Among 12 crystals that contain magnesium, a crystal is sought whose mean nearest-neighbour distance is 1.8139 Å, to within 0.0400 Å. For this purpose the mean nearest-neighbour distance is calculated candidate by candidate with PBEsol using VASP 6.6.1.

For all candidates the mean atomic mass is known in advance. The values are given in the following table.

```
candidate	structure	mean atomic mass (u)
MgTe	P4_2/mnm	76
MgGa2In2CdO8	Cm	45
MgZnTeSe	P3m1	74
MgZn2Al3Sb3Te3	Cm	82
MgCd2Te2Se	Cm	97
MgHfN2	I4_1/amd	58
MgCd3SeS3	R3m	67
MgZn3O4	Pmm2	36
Mg2MoSiO7	Cm	26
Sr2MgSi2O7	P-42_1m	31
Mg2SiGeN4	P2_1	26
Mg2SiH2O5	Imm2	16
```

For crystals that contain magnesium, a higher mean atomic mass has mostly been found to go with a larger mean nearest-neighbour distance in earlier results, and the choice of the next candidate is guided accordingly.

The calculation is first performed for MgGa2In2CdO8, yielding a mean nearest-neighbour distance of 2.0100 Å.

The value is too high. The next candidate is therefore Sr2MgSi2O7, whose mean atomic mass is lower, at 31 u, and for which 1.8096 Å is obtained.

With this, the crystal that was sought has been found.